Among 12 crystals of three elements, one with a band gap on the k-point mesh of 2.44 eV, within 0.10 eV, is wanted. Calculations with PBE+U in VASP 6.6.1 treat one candidate at a time. Zero stands for any gap under 0.1 eV.

The table below lists the formation energy of each candidate, as known from earlier calculations.

```
candidate            formation energy (eV/atom)
Mn3NiO7 (R-3)                            -1.699
EuIn4Pt4 (P6_3/mmc)                      -0.549
V2SeO6 (P4_2/mnm)                        -1.931
Rb4VO4 (P-1)                             -1.961
Mn3PO7 (R3m)                             -2.133
TaMnF6 (P4_2/mcm)                        -3.149
Sr2FeF6 (Cmce)                           -3.664
Gd6Fe7Pt16 (Fm-3m)                       -0.668
Cr2TlO5 (Pmn2_1)                         -1.683
CrCu8O6 (P6_3cm)                         -0.687
BaVF5 (Pmma)                             -3.676
CaCrF5 (C2/c)                            -3.580
```

Among crystals of three elements, a higher formation energy has in earlier results mostly gone together with a smaller band gap on the k-point mesh. The search draws on this tendency.

A first calculation for TaMnF6 gives a band gap on the k-point mesh of 0.35 eV.

This is too low, so a crystal with a lower formation energy comes next. It is BaVF5, with a formation energy of -3.676 eV/atom, and it gives 2.41 eV.

The result falls within the tolerance around the target. This crystal is therefore the one looked for, found after two runs.